Matching a required Fermi velocity within crystals of space group I4_1/amd

We calculate the Fermi velocity of 10 crystals of space group I4_1/amd one by one with PBEsol in GPAW 26.7.0 until one lands within 0.4 ×10⁵ m/s of 10.0 ×10⁵ m/s. Earlier calculations supply the mean nearest-neighbour distance for every candidate. The table collects these values.

```
candidate  mean nearest-neighbour distance (Å)
AlSb                                    2.8695
AgSn                                    3.0334
FeNi                                    2.4828
FePt                                    2.6522
In                                      3.0245
NbAl                                    2.7651
Rb                                      4.6163
LiAu                                    2.7582
Sb                                      3.0746
Sn                                      3.0111
```

Earlier results for crystals of space group I4_1/amd show that a larger mean nearest-neighbour distance mostly goes with a higher Fermi velocity. This guides the choice of the next candidate. The search begins with Sb. Its Fermi velocity comes out at 13.7 ×10⁵ m/s. Above target. Next comes FePt, with a smaller mean nearest-neighbour distance (2.6522 Å), and the result is 3.1 ×10⁵ m/s. The linear estimate from the last two results points to a mean nearest-neighbour distance near 2.9272 Å. We take AlSb (2.8695 Å), the nearest of those left, and get 10.7 ×10⁵ m/s. A linear estimate places the target at about 2.8495 Å in mean nearest-neighbour distance, so we run NbAl, whose mean nearest-neighbour distance of 2.7651 Å is nearest. The result is 4.4 ×10⁵ m/s. After four runs, the search stops with no hit. The rule that guides it points to a mean nearest-neighbour distance from 2.7651 Å to 2.8695 Å, and the remaining candidates all lie outside that window. AlSb comes closest, with 10.7 ×10⁵ m/s.